Strain along [001] under uniaxial stress and the transverse strain of WMoC (Pca2_1)

The task is to find the strain along [001] under uniaxial stress that brings the transverse strain of WMoC (Pca2_1) to 0.3 %. A deviation of up to 0.1 % is accepted. We use r2SCAN in VASP. Only the settings -1.6, -0.8, +0.8 and +1.6 % are available for runs.

The search begins at +1.6 %, with a result of −0.5 %. A value that is too low calls for a change of setting. Since a crystal that is stretched in one direction usually shrinks across it, the change went toward −0.8 %. This gave 0.2 %. This is within the tolerance, and the search ends.